At which biaxial strain in the (11-20) plane does the Fermi velocity of Ir (hcp) reach 5.190 ×10⁵ m/s, within 0.010 ×10⁵ m/s? This is answered here by calculations with LDA in FLEUR MaX-R8.1. Structural relaxation was done beforehand, with r2SCAN. For reference, the available settings are 0, +1.2, +2.4 and +3.6 %, and no others.

At 0 %, the first calculation yields 5.328 ×10⁵ m/s. A value above the target at the outermost setting leaves settings on one side only. The next, +1.2 %, yields 5.297 ×10⁵ m/s. Continuing in the same direction, the next run is at +2.4 %, with a result of 5.188 ×10⁵ m/s. That is close enough to the target of 5.190 ×10⁵ m/s, and the search stops here. Between the runs made, 5.190 ×10⁵ m/s is reached at about +2.38 %, according to an interpolation.